### Which biaxial strain in the (0001) plane gives the target mean nearest-neighbour distance for Sn5Te4Se (R-3m)

The question was at which biaxial strain in the (0001) plane the mean nearest-neighbour distance of Sn5Te4Se (R-3m) reached 3.0905 Å, within 0.0007 Å. I answered it with calculations using PBEsol in VASP 6.6.1. The set of settings open to calculation was -0.5, 0, +0.5 and +1 %, and nothing else.

The first run, at 0 %, gave 3.0958 Å. Since stretching a crystal usually moves its atoms apart and the current value was too high, the next run went to -0.5 %. That run gave 3.0909 Å. With that run inside the tolerance, the search was complete after two runs.